The aim is to find, among 15 crystals of space group C2/m that contain oxygen, a crystal whose mean nearest-neighbour distance is 2.0081 Å to within 0.0100 Å. The mean nearest-neighbour distance was computed with PBEsol in SIESTA 5.4.2, one candidate at a time.

The mean atomic mass of every candidate is known in advance and is listed below.

| candidate | mean atomic mass (u) |
|---|---|
| BaSrO4 | 48.16 |
| Al2O3 | 20.39 |
| Sc2Sn2O7 | 39.94 |
| Sc2Ge2O7 | 31.56 |
| Ta3NbO8 | 63.65 |
| SiO2 | 20.03 |
| TaNbO5 | 50.55 |
| FeRuSb2O6 | 49.64 |
| Na2CoSiO4 | 24.62 |
| LiFePd2O4 | 42.45 |
| Y2Si2O7 | 31.45 |
| Cr2CuO3 | 35.92 |
| Sc2Si2O7 | 23.46 |
| YIn2Cu3O6 | 50.43 |
| Na2HfCoO4 | 43.42 |

In earlier results for crystals of space group C2/m that contain oxygen, the mean atomic mass and the mean nearest-neighbour distance mostly rise together, so that a higher mean atomic mass goes with a larger mean nearest-neighbour distance. We use this to pick candidates.

We started with Na2CoSiO4, which gives 1.9739 Å. Too low a value calls for a higher mean atomic mass. The next candidate is Sc2Ge2O7, at 31.56 u, and it gives 1.8261 Å. The result for Sc2Ge2O7 moved away from the target, against the rule of thumb, so the mean atomic mass is not all that matters here. The search continues nonetheless. Since the result is too low, we moved to a higher mean atomic mass and calculated TaNbO5 (50.55 u), obtaining 1.9291 Å. The value lies below the target. A crystal with a higher mean atomic mass is therefore next: Ta3NbO8, whose mean atomic mass is 63.65 u. It gives 2.0081 Å. This crystal satisfies the target of 2.0081 Å, which ends the search.